### On finding a specified surface energy among films that contain tungsten

This section searches 8 films that contain tungsten for a surface energy of 2.724 J/m² within 0.050 J/m², calculating one candidate at a time with PBE in VASP.

Earlier calculations provide the mean nearest-neighbour distance for all candidates. These values are collected below.

```
candidate	crystal structure	film	mean nearest-neighbour distance (Å)
WC(10-10)	NiAs type	10.1 Å	2.1654
WMoSb2(11-20)	P-6m2	5.4 Å	2.6091
WO2(001)	P4_2/mnm	4.1 Å	1.9628
TaW2CN2(010)	Amm2	4.4 Å	2.0940
TaNbW3(110)	I4mm	9.1 Å	2.7114
NbW2Mo2(100)	C2/m	6.5 Å	2.6448
WN(11-20)	WC type	10.0 Å	2.1549
NbW(010)	Cmme	6.9 Å	2.7546
```

Among films that contain tungsten, a larger mean nearest-neighbour distance has mostly gone with a higher surface energy in earlier results, and the choice is made accordingly.

Starting with WMoSb2(11-20), one obtains 0.650 J/m².

This is too low, so a crystal with a larger mean nearest-neighbour distance is taken next: NbW(010), with a mean nearest-neighbour distance of 2.7546 Å. It gives 2.757 J/m².

With this result the search among the crystals is complete, after two runs.